Finding the pressure that gives CsCl (CsCl type) the band gap we want

We run Elk with LDA on CsCl (CsCl type) and change the pressure until the band gap lands on 4.740 eV, within 0.010 eV. Before these calculations, we relax the crystal structures with a different method, PBEsol. Here the calculations cover 0, 1.5, 3, 4.5 and 6 GPa and no other settings.

The first run, at 0 GPa, gives 5.024 eV. Starting at an end of the range, we get a value that is too high. That leaves one direction to search in. 1.5 GPa comes next and gives 5.005 eV. We're heading the right way and need to go further, so we run 4.5 GPa and get 4.822 eV. A straight line through our last two results says about 5.8 GPa. We pick 6 GPa, the setting nearest to it, and get 4.736 eV. That falls inside the tolerance around the target, and we are done after four runs.